We search 12 crystals of space group R3m that contain sulfur for one with a formation energy of −0.1425 eV/atom. A deviation of up to 0.0200 eV/atom is accepted. Each candidate is calculated in turn with PBE+D3(BJ) in Quantum ESPRESSO.

Before the search, the mean atomic mass is known for all candidates. Here are the values.

```
candidate	mean atomic mass (u)
Sb2Te2S	106
Ga4TeSe2S	75
Bi2Sb2Te2Se3S	119
Al4TeSe2S	53
Bi4Te3S3	131
GaAgSeS	72
In4TeSe2S	97
GaS	51
Bi2Sb2Te3S3	114
In8TeSe6S	97
GaSb3Te5S	111
InS	73
```

Earlier results for crystals of space group R3m that contain sulfur show a pattern. Those with a higher mean atomic mass mostly have a higher formation energy. This guides our choice among them. Sb2Te2S is the first candidate. It gives a formation energy of −0.1707 eV/atom. The value lies below the target. So the next candidate should have a higher mean atomic mass. We take GaSb3Te5S, whose mean atomic mass is 111 u. The result is −0.1538 eV/atom. The result lies within the tolerance. So this is the crystal sought.